# Which pressure gives LiZnP (half-Heusler) the wanted change in volume per atom

PBEsol calculations in Quantum ESPRESSO are used to find at which pressure the change in volume per atom of LiZnP (half-Heusler) equals -9.91 %, within 0.40 %. Calculations can be carried out only at the following settings: 3, 6, 9 and 12 GPa.

At 6 GPa, the first run gives -6.96 %. To find the direction, a second run is made at 12 GPa, because the first value is too high. The result is -12.04 %. A straight line through the last two runs reaches the target at about 9.5 GPa. The nearest available setting is 9 GPa, which gives -9.66 %. The search is complete, since this value is within the tolerance.